**Biaxial strain in the (100) plane as a control on the strain normal to the plane of Rb2GeS3 (C2/m)**

We ask at which biaxial strain in the (100) plane the strain normal to the plane of Rb2GeS3 (C2/m) reaches -0.258 %, within 0.050 %, and answer with MACE-MPA-0+D3(BJ) calculations in MACE. Runs are available at -1, -0.5, +0.5 and +1 % and at no other setting.

At +1 %, the first calculation yields -0.466 %.

With the value too low, the study turns to the side that the physics favours, because a crystal that is stretched in a plane usually gets thinner across it. It runs +0.5 % and obtains -0.234 %.

This is within the tolerance, so the search ends.